Which of these 12 crystals that contain molybdenum has a formation energy of -0.25 eV/atom, give or take 0.03 eV/atom? One candidate at a time, PBE calculations in GPAW answer that. Each candidate's mean atomic mass is already available and listed here.

```
candidate   structure  mean atomic mass (u)
Mo2SiN         P4/mmm                  58.5
TaW14Mo         I-42m                 178.2
VCo2MoSi2        Fmm2                  53.5
TiMoSi2        Pmc2_1                  50.0
Ti2NbMoSi8       C222                  42.4
Nb3Mo           Fm-3m                  93.7
TiMoSi2         P-6m2                  50.0
W2Mo3N5         P-6m2                  72.6
MoSnO4           Cmmm                  46.4
CrMoN2          P-3m1                  44.0
Al5CuWMo       P4/mmm                  59.8
RuMo             R-3m                  98.5
```

Among crystals that contain molybdenum, a higher mean atomic mass mostly goes with a higher formation energy, at least in earlier results. That is a useful guide here.

First up is TiMoSi2 (Pmc2_1), which gives -0.49 eV/atom. Since the result is below the target, I picked W2Mo3N5, with a higher mean atomic mass of 72.6 u, and got -0.23 eV/atom. Close enough: this is the crystal that was wanted.